For Mo2Se3S (P3m1), the volume per atom should be 20.78 Å³, within 0.09 Å³. Which biaxial strain in the (0001) plane gives this? rev-vdW-DF2 calculations in VASP 6.6.1 are used to find out. The choice of setting is limited to -3, -1.5, 0, +1.5 and +3 %.

First run: 0 %. Result: 19.79 Å³. The value so far is too low. We know that stretching a crystal usually gives it more volume. So the next setting is +3 %. It gives 20.72 Å³. The value lies within the tolerance, so we stop.